Finding the right thickness of a film with (11-20) faces for a chosen electron affinity in MgZnSe2 (R3m)

The goal is an electron affinity of 3.750 eV for MgZnSe2 (R3m), give or take 0.010 eV. The question is what thickness of a film with (11-20) faces gets there. We use PBEsol calculations in the unnamed code to find out. Runs were possible at a fixed set of settings only. These were 6.1, 8.2, 10.2 and 12.2 Å.

A first calculation at 8.2 Å gives 3.717 eV. That is too low. One run does not show which way to go, so we try 10.2 Å. It gives 3.756 eV. That meets the target of 3.750 eV, so the search is over.